At which share of Ni replaced by Li does the density of states near the Fermi level of MnNi2Sb (Heusler) reach 0.59 states/eV per atom, within 0.01 states/eV per atom? Calculations with PBE in VASP 6.6.1 answer this. The settings open to calculation are 0, 6.25, 12.5 and 25 %, and no others.

The search starts at 12.5 %, with a result of 0.53 states/eV per atom.

Too low. With one run the direction is unknown, so a second run is made at 0 %: 0.59 states/eV per atom. That is close enough to the target, so the search stops here.